This section determines the biaxial strain in the (100) plane at which the density of AlIn3As2P2 (Cm) reaches 4.782 g/cm³, within 0.010 g/cm³. The question is answered by calculations with LDA in CP2K 2026.2. Calculations can be performed only at the following settings: 0, +1.5, +3 and +4.5 %.

The starting point is 0 %, which gives 4.882 g/cm³. It is known that stretching a crystal usually lowers its density. As the value at this stage is too high, the search proceeds to +3 %, which gives 4.682 g/cm³.

The last two runs, joined by a straight line, indicate the target at roughly +1.5 %. The closest setting that can be used is +1.5 %, where the result is 4.781 g/cm³. The target of 4.782 g/cm³ is met at +1.5 %, where the result is 4.781 g/cm³. In all, three runs were made.